**Cd4Te2SeS (P3m1): setting the density by biaxial strain in the (0001) plane**

The task: find the biaxial strain in the (0001) plane at which the density of Cd4Te2SeS (P3m1) comes to 5.54 g/cm³, within 0.01 g/cm³. The runs use r2SCAN in VASP. The choice of settings is fixed. Calculations can be done at -1.5, -0.75, 0, +0.75 and +1.5 %, and at no other values.

Run one is at 0 %. It yields 5.45 g/cm³.

We know that stretching a crystal usually lowers its density. The current value is too low. This points to -1.5 % as the next setting. The result is 5.54 g/cm³. The result matches 5.54 g/cm³ within the tolerance. We stop here.